I want to find, among 10 point defects in crystals that contain tungsten, one with a defect formation energy of 3.19 eV, within 0.20 eV. I compute the candidates one after another with rev-vdW-DF2 in CP2K 2026.2. Known values of the maximum shift of a host atom, from earlier calculations, for each candidate:

<table>
<tr><th>candidate</th><th>crystal structure</th><th>defect</th><th>max. shift of a host atom (Å)</th></tr>
<tr><td>WMoTe2Se2</td><td>P3m1</td><td>Te-on-Se antisite (next to 3 W), cell of 24 atoms</td><td>0.062</td></tr>
<tr><td>WMoTe4</td><td>P-6m2</td><td>W interstitial, cell of 25 atoms</td><td>2.033</td></tr>
<tr><td>W3MoS8</td><td>Pmm2</td><td>S vacancy (site 1 of 4), cell of 23 atoms</td><td>0.051</td></tr>
<tr><td>W4Si5Ge3</td><td>Amm2</td><td>W vacancy (next to 6 Ge and 4 Si), cell of 23 atoms</td><td>0.104</td></tr>
<tr><td>NbWMo2S8</td><td>Pmm2</td><td>Nb-on-Mo antisite (site 1 of 2), cell of 24 atoms</td><td>0.031</td></tr>
<tr><td>NbW2MoS8</td><td>Pmm2</td><td>W vacancy (site 1 of 2), cell of 23 atoms</td><td>0.095</td></tr>
<tr><td>WMoSe3S</td><td>P3m1</td><td>Se-on-W antisite, cell of 24 atoms</td><td>0.169</td></tr>
<tr><td>W3MoSe6S2</td><td>Cm</td><td>Mo interstitial, cell of 25 atoms</td><td>1.044</td></tr>
<tr><td>Ta2ReWS8</td><td>Pmm2</td><td>S vacancy (next to 2 Ta and 1 W), cell of 23 atoms</td><td>0.108</td></tr>
<tr><td>ZrW2</td><td>cubic Laves</td><td>W-on-Zr antisite, cell of 24 atoms</td><td>0.020</td></tr>
</table>

Guide for the search: among point defects in crystals that contain tungsten, earlier results show that a larger maximum shift of a host atom mostly comes with a higher defect formation energy.

For the first candidate, the W-on-Zr antisite in ZrW2, the result is 1.32 eV. Since the result falls short of the target, I choose the Mo interstitial in W3MoSe6S2, with a larger maximum shift of a host atom of 1.044 Å. It yields 3.94 eV. Since the result exceeds the target, I choose the Se-on-W antisite in WMoSe3S, with a smaller maximum shift of a host atom of 0.169 Å. It yields 5.23 eV. For the Se-on-W antisite in WMoSe3S, the value went the wrong way, contrary to the rule of thumb, so the maximum shift of a host atom does not decide everything. I go on. Since the result exceeds the target, I choose the Nb-on-Mo antisite in NbWMo2S8, with a smaller maximum shift of a host atom of 0.031 Å. It yields -0.56 eV. Linear estimate from the last two results: the target at a maximum shift of a host atom near 0.120 Å. The closest remaining candidate is the S vacancy in Ta2ReWS8, with 0.108 Å, and it yields 3.34 eV. This is the crystal sought. The search is complete.